Our aim is a crystal with a maximum zone-centre phonon frequency without LO shift of 282 cm⁻¹, within 20 cm⁻¹, among 14 crystals of three elements. We calculate candidates one after the other with PBE in VASP. For each candidate, the bulk modulus is already known from earlier calculations:

```
candidate                  bulk modulus (GPa)
TaCo2Ir (P4/mmm)                          271
CsBaI3 (cubic perovskite)                  11
Ag3IBr2 (P-3m1)                            37
InCuO2 (P6_3/mmc)                         120
In3SbP2 (P3m1)                             49
Zr4CoAu (I422)                            125
NaLiCl2 (P4/mmm)                           27
Ba3Se2S (P-6m2)                            37
KTlBr2 (P-3m1)                             15
AgIrRu2 (Pmmm)                            205
Ta2VC3 (P-3m1)                            308
TaAlRu2 (Heusler)                         243
Sc5AlN6 (C2/m)                            203
GaIn3S6 (R3)                               73
```

The choice follows a trend from earlier results for crystals of three elements: where the bulk modulus is higher, the maximum zone-centre phonon frequency without LO shift is mostly higher.

For Ta2VC3, the first candidate, we get 660 cm⁻¹.

The last value lies above the target, so the next candidate needs a lower bulk modulus. We choose InCuO2 (120 GPa), which gives 678 cm⁻¹.

InCuO2 does not follow the rule of thumb: its result moves away from the target. Other factors besides bulk modulus play a part, and we keep searching. To bring the value down, we take CsBaI3, a crystal with a lower bulk modulus of 11 GPa. The result is 114 cm⁻¹.

The result is too low, so we move to a crystal with a higher bulk modulus: GaIn3S6, with 73 GPa. It gives 324 cm⁻¹.

By linear estimate from the last two results, the target lies near a bulk modulus of 61 GPa. The closest remaining candidate, In3SbP2 at 49 GPa, gives 294 cm⁻¹.

With this result the crystal matches 282 cm⁻¹, and the search stops after five runs.